### Finding a crystal with a given electron affinity among single layers

For 12 single layers, the aim was to find one with an electron affinity of 4.47 eV, within 0.08 eV. The electron affinity was obtained one candidate at a time, with LDA in GPAW. The calculations were done on structures that had previously been relaxed with PBE+D3(BJ). Listed below is the band gap of each candidate, taken from earlier calculations.

\begin{tabular}{lr}
\hline
candidate & band gap (eV) \\
\hline
HfPt2Se6 & 0.63 \\
SiS2 & 3.11 \\
MgHgI4 & 1.92 \\
Zr2HfSe6 & 0.23 \\
Na2SnH6O6 & 3.83 \\
P2Se3 & 1.86 \\
BiSb3Te5Se & 0.60 \\
YBr3 & 3.82 \\
Bi2S3 & 0.98 \\
PtS2 & 1.74 \\
ZnCd2Cl6 & 3.94 \\
SbAsTe2Se & 0.68 \\
\hline
\end{tabular}

Earlier results for single layers show that those with a larger band gap mostly have a smaller electron affinity, and this was used to guide the choice of candidates.

First, Na2SnH6O6 was calculated, with a result of 2.38 eV.

Too low a result was obtained, and the next candidate, BiSb3Te5Se, was picked for its smaller band gap of 0.60 eV. Its result is 4.62 eV.

A linear estimate from the last two results places the target at a band gap of about 0.82 eV. The nearest remaining candidate is SbAsTe2Se, at 0.68 eV, which gave 4.44 eV.

The target of 4.47 eV is met within the tolerance, so this crystal is the one that was sought.